The band gap of Si3N4 (P6_3/m) as a function of the biaxial strain in the (0001) plane

This section asks which biaxial strain in the (0001) plane gives Si3N4 (P6_3/m) a band gap of 4.030 eV, within 0.030 eV. Each run is an RPBE calculation in VASP 6.6.1. All calculations start from structures that had already been relaxed with PBEsol. The choice is restricted to the settings -2.4, -1.6, -0.8 and 0 %, since runs are possible at these values only.

A first calculation at 0 % yields 4.393 eV.

With the first run already at an end of the range and its value too high, there was just one direction left to go. Moving that way to -0.8 % gave 4.250 eV.

From a linear estimate based on the last two runs, the target lies at about -2.03 %. Running at -2.4 %, the nearest available setting, yields 3.936 eV.

A straight line through the last two runs reaches the target at about -1.92 %. The nearest available setting is -1.6 %, which gives 4.098 eV.

This search finds no suitable setting. The closest result is 4.098 eV, from -1.6 %, and it belongs to the neighbouring pair -2.4 % and -1.6 %, whose results lie on either side of the target of 4.030 eV without either being within the tolerance. A straight line between them reaches the target at roughly -1.94 %.

The following table brings together each of the runs described above, kept in their original order.

| strain (%) | band gap (eV) |
|---|---|
| 0 | 4.393 |
| -0.8 | 4.250 |
| -2.4 | 3.936 |
| -1.6 | 4.098 |